## Search of crystals of three elements for a specified value of formation energy

This section describes a search among 10 crystals of three elements for one whose formation energy equals -1.175 eV/atom, within 0.080 eV/atom. Each candidate is calculated individually with LDA in CP2K 2026.2.

Earlier calculations provide the mean nearest-neighbour distance for every candidate, as summarised in the following table.

```
candidate  structure  mean nearest-neighbour distance (Å)
GaIn3Se4       I-42m                               2.6536
ZrTi3O8        P-4m2                               1.9446
In2CuS4       spinel                               2.3495
Mg5ZnO6           R3                               1.9620
ZrSnSe4          I-4                               2.5238
Sc4AlN5         R-3m                               2.1679
GeSn2C           R3m                               2.2826
Y5InN6          C2/m                               2.3643
ScInN2        Pmc2_1                               2.0897
Ti3SiC2     P6_3/mmc                               2.1727
```

Earlier results for crystals of three elements show that those with a larger mean nearest-neighbour distance mostly have a higher formation energy. This relation is used to guide the choice of candidates. The search begins with Ti3SiC2. Its formation energy is calculated to be -0.940 eV/atom. As the result is too high, a candidate with a smaller mean nearest-neighbour distance is taken next. For ScInN2 (2.0897 Å), the calculation gives -1.120 eV/atom. This crystal is therefore the one sought, and the search ends after two runs.